For BaRuO3 (cubic perovskite), we search for the pressure that gives a density of states near the Fermi level of 0.57 states/eV per atom, with a tolerance of 0.01 states/eV per atom. The calculations use PBE in CP2K 2026.2. We did not relax the structures with the same method. They had already been relaxed with PBEsol. Calculations are limited to this set: 2, 4, 6 and 8 GPa.

The first setting is 6 GPa, which gives 0.60 states/eV per atom. That is too high. One run does not tell us which way to go, so we make a second run at 8 GPa, which gives 0.62 states/eV per atom. We moved away from the target, so the next run is at 4 GPa, on the other side. It gives 0.56 states/eV per atom. That falls within the tolerance, so the search is finished. Between the runs, an interpolation puts exactly 0.57 states/eV per atom at roughly 4.50 GPa.